**On the biaxial strain in the (010) plane required for a given mean nearest-neighbour distance of WAs2 (C2/m)**

The aim is to find the biaxial strain in the (010) plane at which the mean nearest-neighbour distance of WAs2 (C2/m) equals 2.552 Å, within a tolerance of 0.002 Å. The calculations use PBEsol in the unnamed code. The set of settings at which calculations were possible is limited to -1.2, 0, +1.2 and +2.4 %.

Calculated at 0 %, the value is 2.536 Å. At this stage the result is too low. It is known that stretching a crystal usually moves its atoms apart, and the search therefore moves to +1.2 %. This setting gives 2.552 Å. This lies within the tolerance around the target of 2.552 Å, and the search ends after two runs.